Screening of crystals of space group Cm for a specified volume per atom

Which of 14 crystals of space group Cm comes to a volume per atom of 26.486 Å³, within 0.700 Å³, was determined through successive PET-OMat-S+D3(BJ) calculations in UPET 0.3.1, one candidate per run. The candidates are listed below together with their known mean atomic masses.

| candidate | mean atomic mass (u) |
|---|---|
| Al3InAs4 | 62 |
| ScAl2GaIn2N6 | 40 |
| In6Te3Se2S | 105 |
| In8Se5S3 | 88 |
| MgHgBr2Cl2 | 76 |
| ZnGaCuSe3 | 73 |
| Mg5PbTeSe4S | 67 |
| WMoTe3S | 116 |
| ZnCd3Te2Se2 | 102 |
| InBiS3 | 84 |
| AlGa3SbAs3 | 73 |
| AlIn3As4 | 84 |
| Al2Ga3InN6 | 38 |
| Bi4AsTe2Se2Br | 140 |

Among crystals of space group Cm, a higher mean atomic mass has in earlier results mostly gone with a larger volume per atom, which served as a guide in choosing the next candidate.

A calculation for ZnCd3Te2Se2, the first candidate, yields 29.850 Å³. This is too high, so a crystal with a lower mean atomic mass is taken next: In8Se5S3, with a mean atomic mass of 88 u. It gives 28.318 Å³. Too high a value calls for a lower mean atomic mass, so MgHgBr2Cl2, with 76 u, follows and gives 26.355 Å³. This crystal is therefore the one that was sought, and the search ended there.